Share of Mg replaced by Zn and the transverse speed of sound of MgO (rock salt): locating a target value

Exercise: at which share of Mg replaced by Zn does the transverse speed of sound of MgO (rock salt) reach 3.53 km/s, within 0.10 km/s? We answer this with calculations using PBE in GPAW. Only the following settings can be computed: 0, 25, 50, 75 and 100 %.

Start with 100 %. The calculation returns 3.10 km/s. The first run used a setting at one end of the range, and its value is too low. Only settings on one side remain. The next run uses 50 %. It gives 4.18 km/s. The last two runs define a straight line. On it, the target lies at roughly 80 %. The closest setting we can use is 75 %, which gives 3.59 km/s. This is within the tolerance, so the search ends.